**Finding the pressure that gives HfTaMoC3 (P-3m1) the wanted change in volume per atom**

I want to know at which pressure the change in volume per atom of HfTaMoC3 (P-3m1) comes to −2.844 %, within 0.200 %. To find out, I run PBEsol calculations in GPAW. I can only run the calculation at the following settings: 5, 10, 15 and 20 GPa.

I start with a run at 5 GPa and obtain −1.530 %. At the extreme setting I started from, the result was too high. With just one direction left open, 15 GPa is next, and it gives −4.263 %. Fitting a straight line through the two latest runs, I estimate 9.8 GPa. At 10 GPa, the closest setting available, the value is −2.939 %. This is within the tolerance, so the search ends here.